The search covers 11 films with (11-20) faces, looking for an ionisation energy of 4.861 eV within 0.060 eV, and each candidate is calculated individually with PBEsol in GPAW. The geometries used here come from an earlier relaxation with PBE.

Here are the values of band gap for the candidates, all from earlier calculations:

| candidate | crystal structure | film | band gap (eV) |
|---|---|---|---|
| SrCaCu2Sb2(11-20) | P-3m1 | 6.8 Å | 0.3 |
| MgZnO2(11-20) | P3m1 | 4.9 Å | 2.1 |
| AlB2P3(11-20) | P3m1 | 6.8 Å | 0.6 |
| Zn2CdTe3(11-20) | P3m1 | 6.7 Å | 1.7 |
| BP(11-20) | wurtzite | 11.2 Å | 0.9 |
| AlGaAsN(11-20) | R3m | 3.6 Å | 2.0 |
| ZnCdSeS(11-20) | P3m1 | 4.1 Å | 2.5 |
| GaIn2SbP2(11-20) | P3m1 | 4.3 Å | 1.6 |
| SiPbC2(11-20) | R3m | 3.4 Å | 0.6 |
| InAuSb2(11-20) | R3m | 6.8 Å | 0.2 |
| Si5Sn(11-20) | P3m1 | 6.0 Å, H-capped | 1.4 |

Among films with (11-20) faces, earlier results indicate that a larger band gap usually goes with a higher ionisation energy. That trend is used to guide the search.

SrCaCu2Sb2(11-20) was calculated first and gives an ionisation energy of 4.029 eV. As the result lies below the target, the search continues with GaIn2SbP2(11-20), where the band gap is larger at 1.6 eV, and obtains 5.207 eV. A linear estimate from the last two results points to a band gap of roughly 1.2 eV. The nearest remaining crystal is Si5Sn(11-20) (1.4 eV), and its result is 4.829 eV. This crystal fits the requirement, so no further candidates need to be checked.